Selecting among crystals that contain germanium by minimum direct gap

The task is to find a crystal with a minimum direct gap of 0.17 eV, within 0.04 eV, among 13 crystals that contain germanium. Each candidate is calculated separately with AM05 in VASP. The following table gives the formation energy of the candidates. The values come from earlier calculations.

| candidate | formation energy (eV/atom) |
|---|---|
| Ti2Pt2SiGe (P-4m2) | −0.927 |
| SiGe (R-3m) | 0.021 |
| Ti4PdPt3Ge4 (P-43m) | −0.817 |
| SiGe (P3m1) | 0.030 |
| GeTe (R3m) | −0.094 |
| ZrPdGe (half-Heusler) | −0.805 |
| TiPdGe (half-Heusler) | −0.643 |
| SiGe3 (P-4m2) | 0.016 |
| SiGe3 (P-3m1) | 0.015 |
| SiGe2 (P-6m2) | 0.033 |
| ScAuGe (half-Heusler) | −0.728 |
| SiGe7 (Pmm2) | 0.009 |
| SiGe (Pmc2_1) | 0.020 |

Among crystals that contain germanium, a higher formation energy has in earlier results mostly gone together with a smaller minimum direct gap. The search draws on this tendency.

1. A first calculation for GeTe gives a minimum direct gap of 0.56 eV.
2. Since the value is too high, the next candidate should have a higher formation energy. For SiGe2 (0.033 eV/atom), the result is 0.19 eV.

With this result the target is met within the tolerance. This crystal is the answer, and the search took two runs.